Matching a required ionisation energy within films with (11-20) faces

Which of 10 films with (11-20) faces has an ionisation energy of 4.6 eV, within 0.1 eV? The ionisation energy is calculated with PBE+D3(BJ) in SIESTA 5.4.2, one candidate at a time. Structural relaxation was carried out in advance with r2SCAN.

The table below lists the candidates together with their band gap, as obtained in earlier calculations.

<table>
<tr><th>candidate</th><th>crystal structure</th><th>film</th><th>band gap (eV)</th></tr>
<tr><td>CaSb2O6(11-20)</td><td>P-31m</td><td>10.6 Å</td><td>1.9</td></tr>
<tr><td>CaClF(11-20)</td><td>P6_3/mmc</td><td>3.9 Å</td><td>5.5</td></tr>
<tr><td>In3AsP2(11-20)</td><td>P3m1</td><td>6.4 Å</td><td>0.7</td></tr>
<tr><td>CsCd4P3(11-20)</td><td>R-3m</td><td>8.7 Å</td><td>0.7</td></tr>
<tr><td>MgZnSe2(11-20)</td><td>P3m1</td><td>6.2 Å</td><td>2.8</td></tr>
<tr><td>GaAlAs2(11-20)</td><td>R3m</td><td>8.1 Å</td><td>1.2</td></tr>
<tr><td>InB3Sb2P2(11-20)</td><td>R3m</td><td>3.7 Å</td><td>1.0</td></tr>
<tr><td>NaBiS2(11-20)</td><td>R-3m</td><td>12.2 Å</td><td>1.7</td></tr>
<tr><td>CaAgAs(11-20)</td><td>P6_3/mmc</td><td>4.4 Å</td><td>0.7</td></tr>
<tr><td>Al2AsP(11-20)</td><td>R3m</td><td>3.9 Å</td><td>2.2</td></tr>
</table>

In earlier results for films with (11-20) faces, the band gap and the ionisation energy mostly rise together: a larger band gap is accompanied by a higher ionisation energy. The choice of candidates follows this trend. For CaAgAs(11-20), the first candidate, an ionisation energy of 3.7 eV is calculated. The value falls short of the target. Next, NaBiS2(11-20) is chosen for its larger band gap (1.7 eV), and 4.6 eV is obtained. The target, 4.6 eV, is met by this crystal, which is therefore the one sought.